The mean nearest-neighbour distance of Ba3Ti2SnO9 (P4/mmm) should reach 2.178 Å, within 0.001 Å. The biaxial strain in the (100) plane needed for this is found from rigid-ion Morse calculations in LAMMPS. Calculations are available only at the following settings: 0, +0.8, +1.6 and +2.4 %.

The search begins at 0 %, with a result of 2.168 Å.

The value so far is too low. Since stretching a crystal usually moves its atoms apart, the next run uses +1.6 %, which gives 2.177 Å. With this value inside the tolerance, the search is complete after two runs.